At which pressure does the mean nearest-neighbour distance of MgCu2SiO4 (P-3m1) come to 1.8484 Å, within 0.0010 Å? I used PBE calculations in Quantum ESPRESSO to find out. Only the settings 0, 3, 6 and 9 GPa are open to calculation here.

My first run was at 9 GPa, and the result is 1.8302 Å. So far the value is too low. Since pressure usually brings the atoms closer together, I moved to 6 GPa, which gives 1.8393 Å.

A straight line through the last two runs reaches the target at about 3.0 GPa. The nearest setting available is 3 GPa, which gives 1.8483 Å. This is within the tolerance, so I ended the search here.